Finding the biaxial strain in its plane that gives WSeS (single layer) a chosen band gap

What biaxial strain in its plane gives WSeS (single layer) a band gap of 1.675 eV, within 0.006 eV? PBE calculations in GPAW provide the answer. The choice is limited to -1, -0.5, 0, +0.5 and +1 %, since runs are possible only there.

The first run, at 0 %, gives 1.620 eV.
The value is too low. With one run the direction is unknown, so a second is made at +1 %, giving 1.515 eV.
By a straight line through the last two points the target lies at about -0.52 %. The run at -0.5 %, nearest to it, gives 1.661 eV.
Right direction, not far enough: the next run, at -1 %, gives 1.691 eV.
The target of 1.675 eV falls between the results for the adjacent settings -1 % and -0.5 %, and neither is within the tolerance. Interpolation gives about -0.73 %. Of the settings available, -0.5 % is closest, with 1.661 eV.

The following table gives every run in the sequence in which it was carried out.

```
strain (%)  band gap (eV)
0                   1.620
1                   1.515
-0.5                1.661
-1                  1.691
```